Mean nearest-neighbour distance screening of crystals that contain bismuth

We search 12 crystals that contain bismuth for a mean nearest-neighbour distance of 2.770 Å within 0.020 Å, running PBE+D3(BJ) in VASP 6.6.1 on one candidate after another.

Below, the table shows the mean atomic mass already available for all candidates.

| candidate | mean atomic mass (u) |
|---|---|
| LiInBi8Te14 (P2/m) | 149.17 |
| BiSb3Te4S2 (R3m) | 114.88 |
| Bi2Te2S (R-3m) | 141.04 |
| CuBiSe2 (P3m1) | 107.62 |
| BiSe2 (C2/m) | 122.31 |
| Bi2SbS3 (P3m1) | 105.98 |
| TaBiPI (P3m1) | 136.95 |
| Mg3Bi2S2Cl8 (C2/m) | 55.91 |
| AgBiSbI (R3m) | 141.38 |
| BiF3 (P6_3/mmc) | 66.49 |
| Mg2BiBr (R3m) | 84.37 |
| BiSbTe3 (R3m) | 142.71 |

Within crystals that contain bismuth, a higher mean atomic mass mostly means a larger mean nearest-neighbour distance, as earlier results show. This trend steers the selection.

1. The first calculation, for Mg3Bi2S2Cl8, returns a mean nearest-neighbour distance of 2.594 Å.
2. The result falls short of the target. We move to a higher mean atomic mass and take Mg2BiBr (84.37 u), which yields 2.782 Å.

That value meets the target, which identifies this crystal and ends the search.